In this part I wanted to find out at which pressure the volume per atom of Ir (fcc) reaches 13.30 Å³, within 0.04 Å³. To answer this I ran calculations with LDA in the unnamed code. Runs were possible only at -2, -1, 0, 0.9, 2.1, 4.5, 15, 22.5 and 30 GPa, so I had to choose from these values.

I began with a run at 0 GPa, which gave 13.84 Å³. Because pressure lowers the volume per atom, and my value was too high, I tried 0.9 GPa next and obtained 13.81 Å³. A linear estimate from the last two runs put the target at about 16.20 GPa. I could not use that value exactly, so I ran 15 GPa instead and obtained 13.38 Å³. I had moved in the right direction but was still short of the target, so my next run was at 22.5 GPa, further along. The result was 13.18 Å³. Neither 15 GPa nor 22.5 GPa gives a result within the tolerance of the target, although the target of 13.30 Å³ lies between their results and the two settings are neighbours. The best I could get was 13.38 Å³ with 15 GPa. A straight line between the two results reaches the target at roughly 18.00 GPa.